Searching crystals of space group Pnma for a chosen band gap

This search goes through 13 crystals of space group Pnma to find one with a band gap of 5.5 eV, within 0.1 eV. The band gap is calculated with optB88-vdW in CP2K, one candidate at a time.

The mean atomic mass of each candidate is already known, as listed in the table below.

| candidate | mean atomic mass (u) |
|---|---|
| CsI3 | 128.40 |
| GeS | 52.34 |
| HfSi | 103.29 |
| SnS | 75.38 |
| PdSi | 67.25 |
| MoO3 | 35.99 |
| Li2O | 9.96 |
| Al2Ru | 51.68 |
| CaH2 | 14.03 |
| BiSCl | 92.16 |
| GeO | 44.31 |
| Ca2In | 64.99 |
| IrGe | 132.43 |

Among crystals of space group Pnma, those with a higher mean atomic mass have mostly shown a smaller band gap in earlier results. That rule guides the choice here.

1. As a first try, IrGe gives 0.0 eV.
2. This is too low, so a crystal with a lower mean atomic mass is taken next: Li2O, with 9.96 u. It gives 5.5 eV.

This is the crystal we were looking for, so the search is finished.